**Selecting from crystals that contain zinc by target elastic constant C11**

This brief searches 15 crystals that contain zinc for an elastic constant C11 of 70.4 GPa within 7.0 GPa. Candidates are calculated one by one with SevenNet-0 in SevenNet 0.13.0.

Earlier calculations supply the mean nearest-neighbour distance for the candidates, tabulated here.

\begin{tabular}{lrr}
\hline
candidate & structure & mean nearest-neighbour distance (Å) \\
\hline
MgZn3Se4 & P3m1 & 2.50 \\
ZnO & zinc blende & 2.01 \\
Li3ZnSn & R3m & 2.75 \\
MnZnCrAl9 & P-6m2 & 2.60 \\
CaZnFe4O8 & R3m & 2.01 \\
Mg6ZnO7 & I4/mmm & 2.12 \\
MgZnNF & P-6m2 & 2.03 \\
Rb2ZnSeSO6 & R-3m & 1.94 \\
HfZnSb & half-Heusler & 2.88 \\
MgSc4ZnN4F4 & F-43m & 2.07 \\
ZnGaAu & P-62m & 2.70 \\
Zn3CdTe4 & P-43m & 2.71 \\
Y4ZnP4O & P-43m & 2.28 \\
ZnCdSn2O6 & R3 & 2.09 \\
ZnPbTe2 & R-3m & 3.01 \\
\hline
\end{tabular}

In crystals that contain zinc, as earlier results show, a lower elastic constant C11 mostly accompanies a larger mean nearest-neighbour distance. The search uses this as a guide. Candidate one is MgZn3Se4: 82.2 GPa. As the value is above the target, MnZnCrAl9 is chosen next for its larger mean nearest-neighbour distance of 2.60 Å. It yields 166.9 GPa. The rule of thumb fails for MnZnCrAl9, whose result lies further from the target. The mean nearest-neighbour distance is not the only factor. The search goes on. As the value is above the target, HfZnSb is chosen next for its larger mean nearest-neighbour distance of 2.88 Å. It yields 52.4 GPa. A linear estimate from the last two results places the target near a mean nearest-neighbour distance of 2.84 Å. The closest remaining candidate is Li3ZnSn, at 2.75 Å, which gives 66.0 GPa. This crystal is the one sought, and the search ends.